# Picking one of the crystals of four elements by its formation energy

Which of 15 crystals of four elements has a formation energy of −2.829 eV/atom, within 0.100 eV/atom? The formation energy is calculated with PBEsol in Quantum ESPRESSO 7.5, one candidate at a time.

For each candidate, the volume per atom is already available from earlier work. The table lists them.

| candidate | structure | volume per atom (Å³) |
|---|---|---|
| Hf2SiGeO8 | Imm2 | 10.597 |
| Ca6SbPN2 | P4/mmm | 21.206 |
| K2NbVO6 | Fm-3m | 11.688 |
| Sr2HfTiO6 | Amm2 | 12.885 |
| HfTiSi2O8 | Immm | 9.642 |
| Y2Sc5InN8 | C222 | 12.152 |
| TaNb2CN2 | P-3m1 | 10.681 |
| CsPbI2Br | P4/mmm | 46.097 |
| GaIn2Sb2P | I-4m2 | 29.367 |
| GaInCu2O4 | P2/m | 12.189 |
| Na2Mn2AsP | P4mm | 16.843 |
| HgPb5Se2S4 | P-6m2 | 31.378 |
| ZrHfCrN3 | P3m1 | 10.478 |
| LiCuAu2Se2 | P-6m2 | 16.362 |
| Mg2HfTiO6 | P4mm | 12.889 |

For crystals of four elements, earlier results suggest that volume per atom and formation energy rise together: a larger volume per atom usually means a higher formation energy. This is how the candidates are chosen. The search begins with CsPbI2Br, whose formation energy is −1.242 eV/atom. Above the target. Next is GaIn2Sb2P, with a volume per atom of 29.367 Å³, which is smaller. The calculation gives −0.101 eV/atom. Contrary to the rule of thumb, GaIn2Sb2P lands further from the target. The volume per atom is clearly not all that counts. We continue. Since the value lies above the target, we take HfTiSi2O8, whose volume per atom is smaller at 9.642 Å³. Its result is −2.970 eV/atom. The linear estimate from the last two results is a volume per atom of about 10.611 Å³. The closest remaining candidate is Hf2SiGeO8 (10.597 Å³). It gives −2.819 eV/atom. So this crystal meets the target −2.829 eV/atom, and no further candidates need to be checked.